### Screening crystals of space group R-3m by density

Among 13 crystals of space group R-3m, we look for a density of 2.53 g/cm³ within 0.20 g/cm³, running SCAN+rVV10 calculations in VASP for one candidate at a time. For every candidate, the mean atomic mass is known in advance. The table lists it.

\begin{tabular}{lr}
\hline
candidate & mean atomic mass (u) \\
\hline
LaCuO2 & 58.6 \\
NaYO2 & 36.0 \\
Zr2Ti2C3N & 41.0 \\
Sb2Te3 & 125.3 \\
HgCN2 & 60.2 \\
Pb2SeS & 131.4 \\
Zr2Mo2C3N & 53.0 \\
YAuO2 & 79.5 \\
ZrHfN2 & 74.4 \\
YHfN2 & 73.9 \\
MgCN2 & 16.1 \\
YAgO2 & 57.2 \\
AlAgSe2 & 73.2 \\
\hline
\end{tabular}

Earlier results for crystals of space group R-3m show that those with a higher mean atomic mass mostly have a higher density, and this guides the choice.

The first candidate is AlAgSe2, and its density comes out at 5.35 g/cm³.

Too high. We therefore turn to NaYO2, whose mean atomic mass is lower at 36.0 u, and obtain 4.41 g/cm³.

We are above the target and move to a lower mean atomic mass: MgCN2, at 16.1 u, yields 2.51 g/cm³.

The result identifies this crystal as the one sought, which completes the search.